Tuning the volume per atom of PbO2 (rutile) by isotropic strain

At which isotropic strain does the volume per atom of PbO2 (rutile) equal 13.18 Å³, within 0.06 Å³? The question is answered by PBEsol calculations in the unnamed code. The admissible settings for a run are limited to -3, -2.4, -1.8, -1.2, -0.6 and 0 %.

Starting at -3 %, the calculation gives 12.96 Å³. At this stage the result was too low. It is known that a stretched lattice has more volume per atom. Accordingly, the search moved to -2.4 %, where the calculated value was 13.21 Å³. This result lies within the tolerance, and the search ended.